Here the biaxial strain in the (0001) plane is varied until the calculated volume per atom of Sc4InN5 (R-3m) lies within 0.04 Å³ of 12.19 Å³. All runs use MACE-MPA-0 in MACE 0.3.16. No runs can be made between the listed settings, which are -2, -1, 0, +1 and +2 %.

The first run, at 0 %, gives 11.81 Å³. It is known that stretching a crystal usually gives it more volume. With the value so far too low, the workflow continues on the side this indicates and calculates +2 %, which yields 12.16 Å³. Since the result falls inside the tolerance, the search is complete after two runs.